Selecting from crystals that contain scandium by mean nearest-neighbour distance

We seek, among 10 crystals that contain scandium, one with a mean nearest-neighbour distance of 2.129 Å (tolerance 0.010 Å). Candidates are calculated one by one with SevenNet-0+D3(BJ) in SevenNet.

The table gives the known mean atomic mass of each candidate.

\begin{tabular}{lrr}
\hline
candidate & structure & mean atomic mass (u) \\
\hline
LiScO2 & I4\_1/amd & 21 \\
YScO3 & C2/m & 36 \\
YScSiGeO7 & P1 & 32 \\
Sc2I3Br3 & R3 & 89 \\
ScAlGa2O6 & Cm & 31 \\
Ba2ScNbO6 & Fm-3m & 51 \\
ScAl2InO6 & R3 & 31 \\
ScAlGaN3 & Cc & 31 \\
ScIn3O6 & P-3m1 & 49 \\
Sc2Cd3SnO8 & Cm & 48 \\
\hline
\end{tabular}

We are guided by earlier results for crystals that contain scandium: where the mean atomic mass is higher, the mean nearest-neighbour distance is mostly larger as well. First, LiScO2: 2.105 Å. Too low. We therefore take ScAlGa2O6, whose mean atomic mass is higher (31 u), and obtain 1.902 Å. Against expectation, ScAlGa2O6 moved away from the target. The mean atomic mass is therefore not decisive on its own. The search continues. Since the value falls short of the target, we choose a higher mean atomic mass: Sc2Cd3SnO8 (48 u), which gives 2.093 Å. A straight line through the last two results puts the target at a mean atomic mass of about 51 u. Of those left, Ba2ScNbO6 is nearest (51 u) and gives 2.212 Å. Since the value exceeds the target, we choose a lower mean atomic mass: ScIn3O6 (49 u), which gives 2.132 Å. This crystal therefore meets the requirement, which ends the search.